Using PET-OMAD-S in UPET, we calculate the volume per atom of Rb2LuYMg8Sb8 (C2/m) at several values of the biaxial strain in the (001) plane until it reaches 29.3 Å³, within 0.1 Å³. Here the available settings are -2, -1, 0, +1 and +2 %, and results exist for no others.

The search opens with a run at −2 %, which gives 28.1 Å³.

The result up to now is too low. It is known that stretching a crystal usually gives it more volume, so the setting should be changed in that sense, and we therefore try −1 %, obtaining 28.5 Å³.

Taking the last two runs as points on a straight line puts the target at roughly +1.0 %. Running at +1 %, as near to that as the settings allow, gives 29.2 Å³.

The result agrees with 29.3 Å³ to within the tolerance, and no further runs are needed.